# Target electron affinity: a search among films with (11-20) faces that contain arsenic

Goal: find among 12 films with (11-20) faces that contain arsenic one with an electron affinity of 4.664 eV within 0.050 eV. Candidates are calculated one after another using PBEsol in Quantum ESPRESSO.

For each candidate, the band gap is already known from earlier calculations. The values are:

| candidate | crystal structure | film | band gap (eV) |
|---|---|---|---|
| K2Be2AsP(11-20) | P-6m2 | 5.7 Å | 1.4 |
| Ga2SbAs(11-20) | R3m | 4.2 Å | 1.2 |
| AlGa4AsP4(11-20) | R3m | 5.8 Å | 0.3 |
| In3As2P(11-20) | P3m1 | 4.3 Å | 1.6 |
| Ga4InAs2P3(11-20) | R3m | 6.0 Å | 0.3 |
| KSn2AsBr2(11-20) | P-6m2 | 6.3 Å | 0.2 |
| AlInAsP(11-20) | R3m | 10.2 Å | 0.9 |
| Al2In3As3P2(11-20) | R3m | 6.2 Å | 0.5 |
| Ga3AsP2(11-20) | P3m1 | 3.9 Å | 1.7 |
| Al3Ga2As3P2(11-20) | R3m | 7.9 Å | 1.0 |
| Hg2AsI(11-20) | R3m | 6.8 Å | 1.6 |
| In2AsP(11-20) | R3m | 4.2 Å | 1.6 |

Known trend for films with (11-20) faces that contain arsenic: as band gap rises, electron affinity mostly falls. The choice of candidates follows this.

Starting candidate: Ga4InAs2P3(11-20), with 4.899 eV. That is too high. Next comes a crystal with a larger band gap: AlInAsP(11-20), at 0.9 eV. It gives 4.388 eV. The two latest results on a straight line point to a band gap near 0.6 eV. Of the remaining crystals, Al2In3As3P2(11-20) is closest, with 0.5 eV. It gives 4.795 eV. End of search. The band gap of the wanted crystal should be between 0.5 eV and 0.9 eV. That estimate rests on the results and on the search rule. No untried candidate falls in this range. The closest result came from Al2In3As3P2(11-20): 4.795 eV. Total: three runs.